Among 11 crystals with the Heusler structure, we look for a mean nearest-neighbour distance of 2.7112 Å, allowing a tolerance of 0.0200 Å. The mean nearest-neighbour distance is computed with MACE-MPA-0 in MACE, one candidate at a time. The mean atomic mass of each candidate is already known and is listed below.

| candidate | mean atomic mass (u) |
|---|---|
| YCdAu2 | 149 |
| Ni2AgGe | 74 |
| Al2FeCo | 42 |
| CdCo2Hg | 108 |
| FePd2Rh | 93 |
| CsNa2Sb | 75 |
| Co2RuSi | 62 |
| TiTaRu2 | 108 |
| MnAlCu2 | 52 |
| YInAu2 | 149 |
| TmInAu2 | 169 |

In crystals with the Heusler structure, as earlier results show, those with a higher mean atomic mass mostly also have a larger mean nearest-neighbour distance. The search is directed accordingly. Starting with Ni2AgGe, we obtain a mean nearest-neighbour distance of 2.5894 Å. Because this is too low, the search moves to FePd2Rh, a crystal with a higher mean atomic mass of 93 u. Its result is 2.6864 Å. The value falls short of the target, so we turn to a higher mean atomic mass and calculate TiTaRu2 (108 u), which yields 2.7013 Å. No further crystals need to be examined, since this one meets the target within the tolerance.